Runs with r2SCAN in the unnamed plane-wave code are used to find the share of O replaced by S at which BaTiO3 (cubic perovskite) reaches a mean nearest-neighbour distance of 2.62 Å. A deviation of up to 0.02 Å is accepted. The settings available for runs are 0, 33.3, 66.7, 83.3 and 100 %, and no others.

First run: at 33.3 %, the value is 2.29 Å. The value is too low. With one point the direction is unclear. At 66.7 %, the second run gives 2.40 Å. The last step went the right way but not far enough. The next run goes further, to 83.3 %. It gives 2.45 Å. The last change was in the right direction. It was too small, so 100 % comes next. It yields 2.61 Å. The run at 100 % gives 2.61 Å, which meets the target of 2.62 Å. The search took four runs.

The table gives each run in the sequence in which it was done.

| share replaced (%) | mean nearest-neighbour distance (Å) |
|---|---|
| 33.3 | 2.29 |
| 66.7 | 2.40 |
| 83.3 | 2.45 |
| 100 | 2.61 |